## Which biaxial strain in the (001) plane gives Li3Ag3Sn2 (Pmm2) the wanted density

To find the biaxial strain in the (001) plane at which the density of Li3Ag3Sn2 (Pmm2) is 6.87 g/cm³, within 0.01 g/cm³, I ran a series of calculations with r2SCAN in the unnamed code. Runs are possible only at -2, -1, 0, +1 and +2 %, so that is the set of settings to choose from.

The first run, at +2 %, gave 6.58 g/cm³. Since the value was too low and stretching a crystal usually lowers its density, the sensible next step was +1 %. It gave 6.65 g/cm³. A linear estimate from the last two runs gives roughly -2.1 %, and since -2 % is the nearest available setting, I ran that and obtained 6.87 g/cm³. Since this lies within the tolerance, the search was complete after three runs.